Screening of crystals of space group P312 by band gap

To find which of 11 crystals of space group P312 has a band gap of 5.5 eV within 0.3 eV, calculations with PBE in GPAW 26.7.0 were carried out candidate by candidate. The following table gives the volume per atom of the candidates, taken from earlier calculations.

| candidate | volume per atom (Å³) |
|---|---|
| MoGePbO6 | 13.86 |
| NbPbAsO6 | 14.13 |
| LiZnAlF6 | 10.57 |
| SrMoSnO6 | 14.91 |
| LiMgAlF6 | 10.34 |
| SrMoGeO6 | 13.80 |
| SrLiAlF6 | 13.32 |
| PbSbPO6 | 13.37 |
| NbGeAsO6 | 12.57 |
| BaNbAsO6 | 15.16 |
| NbAl10W | 15.92 |

For crystals of space group P312, earlier results indicate that the band gap is mostly smaller where the volume per atom is larger. This was taken into account when the candidates were chosen.

A value of 2.0 eV was obtained for the first candidate, BaNbAsO6.

Too low a result led to the choice of a crystal with a smaller volume per atom, namely NbGeAsO6 (12.57 Å³), which yielded 0.9 eV.

Against the rule of thumb, NbGeAsO6 led away from the target. The volume per atom is thus not the sole factor, and further candidates were considered. A crystal with a smaller volume per atom was needed after this low value, and LiMgAlF6, at 10.34 Å³, was calculated, giving 7.4 eV.

Drawing a straight line through the last two results gives a volume per atom of about 10.99 Å³. Calculation of LiZnAlF6, the nearest remaining candidate at 10.57 Å³, yielded 5.6 eV.

With this, the sought crystal was found after four runs in total.